**Searching among crystals that contain magnesium for a chosen formation energy**

The task is to pick out, from 12 crystals that contain magnesium, one that has a formation energy of -0.6844 eV/atom within 0.0800 eV/atom. We calculate the formation energy for a single candidate at a time with MACE-MPA-0, run in MACE 0.3.16.

We can draw on earlier calculations here, since they give the mean nearest-neighbour distance of every candidate. The table that follows summarizes them.

| candidate | mean nearest-neighbour distance (Å) |
|---|---|
| Mg2GeSnO6 (Cm) | 1.89 |
| Mg3Ag (Immm) | 2.86 |
| MgZn3O4 (Pmm2) | 2.00 |
| Mg3CdO4 (P-4m2) | 2.02 |
| Mg2ZnPt3 (R-3m) | 2.66 |
| Mg3SeS2 (Cm) | 2.49 |
| Mg3Ni3P4 (P-43m) | 2.36 |
| Mg2Si (antifluorite) | 2.75 |
| MgSb2 (I4/mcm) | 2.97 |
| Mg3Zn2S5 (C2/m) | 2.57 |
| MgCdSnO3 (Pmm2) | 2.04 |
| MgCuS2 (C2/m) | 2.40 |

We can let earlier results guide the search. Among crystals that contain magnesium, those with a larger mean nearest-neighbour distance have mostly also shown a higher formation energy.

We begin with Mg2Si, whose formation energy comes out as -0.1117 eV/atom. This is too high, so we next try a crystal with a smaller mean nearest-neighbour distance: Mg3SeS2, whose mean nearest-neighbour distance is 2.49 Å. It gives -1.3644 eV/atom. A linear estimate from the last two results gives a mean nearest-neighbour distance of about 2.63 Å. The closest remaining candidate is Mg2ZnPt3, at 2.66 Å. The result is -0.6660 eV/atom. That is close enough to -0.6844 eV/atom, which makes this crystal the one we wanted. We needed three runs to find it.